Among 11 crystals of space group F-43m, I looked for one with a density of 13.40 g/cm³, within 0.30 g/cm³, calculating the density with MACE-MPA-0 in MACE 0.3.16 for one candidate at a time.

The known values of mean atomic mass for the candidates are these:

```
candidate   mean atomic mass (u)
BaLaAgTeO6                 60.77
KCaZrNbO6                  35.93
Zr4CuAuSe8                 89.80
Ga4CdCuO8                  41.63
InAu4As                   162.94
Fe2PtSi                    83.71
MnAlFeAu                   83.68
SrHfTiPbO6                 61.72
NaScHfTiO6                 39.03
ZrTiO4                     33.85
EuHfTiPbO6                 68.15
```

In earlier results for crystals of space group F-43m, the mean atomic masses and densities mostly rise together, a higher mean atomic mass going with a higher density. I used this when choosing among the candidates.

I began with KCaZrNbO6, whose density came out as 4.30 g/cm³. That is too low, so I took a crystal with a higher mean atomic mass next: InAu4As, with a mean atomic mass of 162.94 u. It gave 13.20 g/cm³. That result identifies the crystal I was looking for, and no further candidates were examined.